Finding the pressure that gives Rb5ICl4 (P4/mmm) the wanted lattice parameter a

Task: find the pressure at which the lattice parameter a of Rb5ICl4 (P4/mmm) reaches 9.42 Å, within 0.02 Å. Each trial is a PBE calculation in GPAW. The settings that can be run are 0, 0.5, 1 and 1.5 GPa, and nothing in between.

The search begins at 0 GPa, which gives 9.68 Å. So far the result is too high, and it is known that pressure usually shortens the lattice parameters. The search therefore continues with 1 GPa and obtains 9.42 Å. Since this is within the tolerance, no further runs are needed. In total the search took two runs.